The question is which of 14 films that contain zirconium has a density of states near the Fermi level of 0.341 states/eV per atom, within 0.030 states/eV per atom. The density of states near the Fermi level is calculated with r2SCAN in the unnamed code, one candidate at a time.

Here are the mean nearest-neighbour distances of the candidates, taken from calculations done before:

| candidate | crystal structure | film | mean nearest-neighbour distance (Å) |
|---|---|---|---|
| Zr2S(11-20) | CdI2 type | 3.5 Å | 2.5787 |
| Zr3AlIn2(110) | P4/mmm | 6.5 Å | 3.0263 |
| ZrNbN2(11-20) | P-6m2 | 9.2 Å | 2.1409 |
| Zr2TiTaSi4(100) | – | 8 Å, Ta at the surface | 2.5026 |
| Zr2Ni(101) | I4/mcm | 4.0 Å | 2.4918 |
| ZrN(10-10) | NiAs type | 8.3 Å | 2.2392 |
| ZrTiN2(110) | P4/mmm | 8.8 Å | 2.1086 |
| Zr2AsN(110) | P4/mmm | 5.0 Å | 2.3017 |
| ZrAl3(100) | I4/mmm | 8.0 Å | 2.8211 |
| Zr2Rh(101) | I4/mcm | 10.5 Å | 2.6782 |
| ZrTaC2(010) | C2/m | 8.0 Å | 2.1773 |
| ZrRu(110) | CsCl type | 18.3 Å | 2.7682 |
| Zr2SiC(010) | Pmc2_1 | 10.1 Å | 2.3475 |
| ZrTi2Ta3Si6(100) | – | 10 Å, Zr at the surface | 2.5827 |

Among films that contain zirconium, a larger mean nearest-neighbour distance has mostly gone together with a higher density of states near the Fermi level in earlier results, and we can use that to pick candidates.

The calculation for Zr3AlIn2(110), the first candidate, gives 1.015 states/eV per atom. The result is above the target, so I moved to a crystal with a smaller mean nearest-neighbour distance, namely Zr2TiTaSi4(100) (2.5026 Å). That gives 0.550 states/eV per atom. The linear estimate through the last two runs is a mean nearest-neighbour distance near 2.2672 Å. The best match left is ZrN(10-10), with 2.2392 Å, giving 0.356 states/eV per atom. So this crystal is the one, found after three runs.